Finding a crystal with a given shear modulus among crystals of space group Pmmm that contain aluminium

Which of 10 crystals of space group Pmmm that contain aluminium has a shear modulus of 78.28 GPa, to within 3.00 GPa? Calculations with r2SCAN in the unnamed plane-wave code, one candidate at a time, answer this. We already have the mean nearest-neighbour distances of all the candidates from earlier work:

| candidate | mean nearest-neighbour distance (Å) |
|---|---|
| Al4NiIr2Ru | 2.5512 |
| MnAlNiRh | 2.5388 |
| MgAl3B8 | 1.9442 |
| Ti2AlGa | 2.7822 |
| ScAl2InN4 | 2.1593 |
| Sc2AlInN4 | 2.1592 |
| Al4NiPtIrRu | 2.5376 |
| Al4NiPt2Ru | 2.5611 |
| Sc3AlN4 | 2.1634 |
| TiTaAl2 | 2.8153 |

Among crystals of space group Pmmm that contain aluminium, a larger mean nearest-neighbour distance has mostly gone with a lower shear modulus in earlier results. We use this to choose the next candidate.

We start with Sc2AlInN4, which gives 150.64 GPa.

Since the value is too high, a crystal with a larger mean nearest-neighbour distance comes next. That is TiTaAl2, at 2.8153 Å, and it yields 80.07 GPa.

This is the crystal in question, found after two runs.